The question is which pressure brings the mean nearest-neighbour distance of TaB2 (P6/mmm) to 1.995 Å, within 0.001 Å. Calculations with PBEsol in CP2K answer it. The available settings are 0, 2, 4 and 8 GPa. No others can be run.

The first run, at 4 GPa, gives 1.986 Å. The value so far is too low. It is known that pressure usually brings the atoms closer together. This points to 2 GPa. The run there gave 1.990 Å. A straight line through the last two runs reaches the target near -0.5 GPa. The nearest available setting is 0 GPa. It gives 1.994 Å. The result lies within the tolerance. No further runs are needed.